**Finding the biaxial strain in the (0001) plane that gives CdGe2I6 (P-3m1) the wanted density**

For CdGe2I6 (P-3m1), we search for the biaxial strain in the (0001) plane that gives a density of 5.165 g/cm³, within 0.009 g/cm³. Each run uses rev-vdW-DF2 in VASP. The workflow accepts only 0, +1, +2 and +3 % as settings, so the answer has to come from this list.

At 0 %, the first calculation yields 5.236 g/cm³. With the value too high, we turn to +2 %, because stretching a crystal usually lowers its density. This run gives 5.108 g/cm³.

A straight line through the last two runs reaches the target at about +1.1 %. The nearest available setting is +1 %, which gives 5.171 g/cm³. With this result inside the tolerance, the search is complete.

All runs from this page appear in the following table in the order in which they were made.

| strain (%) | density (g/cm³) |
|---|---|
| 0 | 5.236 |
| 2 | 5.108 |
| 1 | 5.171 |